# The biaxial strain in the (110) plane at which Cs2SiCl2F4 (I4/mmm) reaches the target in-plane stress

The aim is to find the biaxial strain in the (110) plane at which Cs2SiCl2F4 (I4/mmm) has an in-plane stress of -0.100 GPa, to within 0.020 GPa. Each run uses PET-MAD-S 1.6 in UPET 0.3.1. Runs can be performed at -1, -0.5, +0.5 and +1 % and at no other settings.

Run one is made at +0.5 % and gives 0.037 GPa. So far the result is too high. It is known that more stretching needs more tensile stress. The search therefore moves to -1 %, which gives -0.192 GPa. A linear estimate from the last two results puts the target near -0.40 %. The closest setting available, -0.5 %, gives -0.094 GPa. This meets the tolerance. The search is complete.

The table gives every run in order of execution.

| strain (%) | in-plane stress (GPa) |
|---|---|
| 0.5 | 0.037 |
| -1 | -0.192 |
| -0.5 | -0.094 |